The change in volume per atom of 12 silver-doped crystals is computed candidate by candidate at the PET-MAD-S 1.6 level in UPET until a value of -0.909 % within 0.100 % is obtained.

Values of the distance to the site's neighbours from earlier calculations are given below for all candidates.

| candidate | crystal structure | defect | mean distance to neighbours (Å) |
|---|---|---|---|
| CoSi2 | fluorite | Ag-doped, cell of 24 atoms | 2.51 |
| MgRuSn4 | I4/mcm | Ag-doped, cell of 24 atoms | 2.96 |
| Li4Zn4As3P | P-43m | Ag-doped, cell of 24 atoms | 2.60 |
| Ba2CuHgO4 | P4/mmm | Ag-doped, cell of 32 atoms | 2.09 |
| Sr2InPd2 | C2/c | Ag-doped, cell of 30 atoms | 2.82 |
| Ge3TeSeS | Cm | Ag-doped, −1.5% biaxial strain in the (11-20) plane, cell of 24 atoms | 2.91 |
| AlGaAu | R-3m | Ag-doped, cell of 24 atoms | 2.64 |
| MgHgTe2 | R3m | Ag-doped, cell of 28 atoms | 2.78 |
| Sc4C3 | I-43d | Ag-doped, cell of 28 atoms | 2.35 |
| Au2Bi | cubic Laves | Ag-doped, cell of 24 atoms | 3.29 |
| In2Hg5Te8 | I-4m2 | Ag-doped, cell of 30 atoms | 2.76 |
| CoPtSi2 | Pmn2_1 | Ag-doped, cell of 32 atoms | 2.61 |

In previous results for silver-doped crystals, the distance to the site's neighbours and the change in volume per atom tend to move in opposite directions, so a larger distance to the site's neighbours is taken to indicate a smaller change in volume per atom when candidates are selected.

The search begins with Ag-doped MgHgTe2, for which a change in volume per atom of -0.765 % is calculated. A larger distance to the site's neighbours is sought next because the value is too high, and Ag-doped Sr2InPd2, with a distance to the site's neighbours of 2.82 Å, gives -0.873 %. The target of -0.909 % is thus met by this crystal, and no further candidates were examined.